# YScV2O8 (I-4): finding the right biaxial strain in the (001) plane for a target mean nearest-neighbour distance

So for YScV2O8 (I-4), we're looking for the biaxial strain in the (001) plane where the mean nearest-neighbour distance comes out at 1.8258 Å, within 0.0010 Å. The runs are r2SCAN, done in the unnamed code. We can't pick any setting we like. We can run at -1.5, -0.75, 0, +0.75 and +1.5 %, and only there.

We start at -1.5 %. That gives 1.8048 Å. The last value was too low. We know stretching a crystal usually moves its atoms apart. That tells us the side to search. 0 % is next, and it gives 1.8159 Å. A linear estimate from the last two runs says about +1.34 %. Closest available is +1.5 %. It gives 1.8264 Å. Close enough to 1.8258 Å. We can stop.

Let's put all the runs in one table, first to last.

| strain (%) | mean nearest-neighbour distance (Å) |
|---|---|
| -1.5 | 1.8048 |
| 0 | 1.8159 |
| 1.5 | 1.8264 |